The question is which of 12 crystals that contain zirconium has a transverse speed of sound of 2.269 km/s, within 0.080 km/s. I calculate the transverse speed of sound with MACE-MPA-0 in MACE 0.3.16, one candidate at a time.

The table below lists the volume per atom of each candidate from earlier calculations.

<table>
<tr><th>candidate</th><th>volume per atom (Å³)</th></tr>
<tr><td>Lu3YZr4Hf8 (P-6m2)</td><td>24.234</td></tr>
<tr><td>Zr2V3N5 (R-3m)</td><td>10.137</td></tr>
<tr><td>ZrHfPdP (P2_1/m)</td><td>17.604</td></tr>
<tr><td>Li2ZrMoO6 (R3)</td><td>11.260</td></tr>
<tr><td>Ba2ZrTiO6 (Fm-3m)</td><td>14.216</td></tr>
<tr><td>ZrSiO (P4/nmm)</td><td>13.347</td></tr>
<tr><td>ZrHfNb2N4 (P3m1)</td><td>11.307</td></tr>
<tr><td>Zr2HO3 (Pn-3m)</td><td>11.039</td></tr>
<tr><td>Ba2Sc4ZrNbO12 (Pm)</td><td>12.978</td></tr>
<tr><td>ZrHfSiSnO8 (Pmmm)</td><td>11.739</td></tr>
<tr><td>ZrHfCo4Ge4 (Cmmm)</td><td>14.616</td></tr>
<tr><td>ZrHfNb2O8 (C222)</td><td>13.884</td></tr>
</table>

Among crystals that contain zirconium, a larger volume per atom mostly goes with a lower transverse speed of sound, according to earlier results. That guides which candidate I try.

Li2ZrMoO6 goes first, at 3.606 km/s.

That is too high, so I take a crystal with a larger volume per atom next: ZrHfPdP, whose volume per atom is 17.604 Å³. It gives 2.319 km/s.

That is within the tolerance, so this is the crystal the search was for.